**Finding the uniaxial strain along z that gives Y (hcp) the pressure I want**

To find the uniaxial strain along z at which Y (hcp) has a pressure of 0.8 GPa (within 0.1 GPa), I ran a series of PBE calculations with the unnamed code. The choice is restricted to -3, -2.5, -2, -1.5, -1, -0.5, +0.5, +1, +1.5, +2, +2.5 and +3 %, since those are the only settings at which runs can be made.

The first run, at +1.5 %, gives -0.6 GPa. The value so far is too low, and since stretching a crystal lowers the pressure in it, the next setting to try is +0.5 %, which gives -0.2 GPa.

A straight line through the last two runs reaches the target at about -2.00 %. The nearest available setting is -2 %, which gives 0.8 GPa. This is close enough to the target of 0.8 GPa, and the search ends after three runs.

To keep track of everything, I have put all the runs in one table, in the order they were done.

| strain (%) | pressure (GPa) |
|---|---|
| 1.5 | -0.6 |
| 0.5 | -0.2 |
| -2 | 0.8 |